Target: mean nearest-neighbour distance of Si (C2/m) equal to 2.3493 Å within 0.0010 Å, varying biaxial strain in the (001) plane. Method modified Tersoff, code LAMMPS. The setting can only take the values -0.8, 0, +0.8 and +1.6 %.

The initial calculation at 0 % gives 2.3436 Å.
Current result: too low. Stretching a crystal usually moves its atoms apart, so the correction points one way, and +0.8 % is the next run. It gives 2.3492 Å.
The target was 2.3493 Å, and this result is within the tolerance, which ends the search.